At which biaxial strain in the (0001) plane does the strain normal to the plane of NaCoO2 (R-3m) reach -1.3 %, within 0.1 %? We answer this with PBEsol calculations in VASP. The settings available for the runs are -2, -1, +1 and +2 %, and no others.

First setting: -2 %. Result: 1.4 %.

So far the result is too high. We know that a crystal that is stretched in a plane usually gets thinner across it, so the next run uses -1 %. It gives 0.7 %.

A straight line through the last two runs reaches the target at about +1.9 %. The nearest available setting is +2 %, which gives -1.3 %.

This is within the tolerance, so the search ends here.

For reference, here are all the runs from this search, in the order they were carried out:

```
strain (%)  normal strain (%)
-2                        1.4
-1                        0.7
2                        -1.3
```